I went looking among 11 single layers for one with an in-plane Young's modulus of 117.14 N/m (tolerance 4.00 N/m), running ABINIT with PBEsol on one candidate after another.

Here is the mean nearest-neighbour distance for each candidate, taken from earlier calculations:

| candidate | mean nearest-neighbour distance (Å) |
|---|---|
| PbI2 | 3.22 |
| BAs | 1.94 |
| GaTe | 2.55 |
| SnSe2 | 2.71 |
| ZrSe2 | 2.69 |
| GaSe | 2.45 |
| MoTe2 | 2.71 |
| PbCl2 | 2.89 |
| MoSe2 | 2.52 |
| GaS | 2.33 |
| BSb | 2.14 |

I chose with one rule in mind: for single layers, earlier results show the mean nearest-neighbour distance and the in-plane Young's modulus mostly move in opposite directions, so a larger mean nearest-neighbour distance points to a lower in-plane Young's modulus.

The first candidate was ZrSe2. Its in-plane Young's modulus is 65.90 N/m.

As the last result was too low, the search moved to a smaller mean nearest-neighbour distance and took BSb (2.14 Å), giving 88.25 N/m.

Too low. Next I took BAs, whose mean nearest-neighbour distance is smaller (1.94 Å), and got 118.66 N/m.

So this one fits, and I did not need to look further.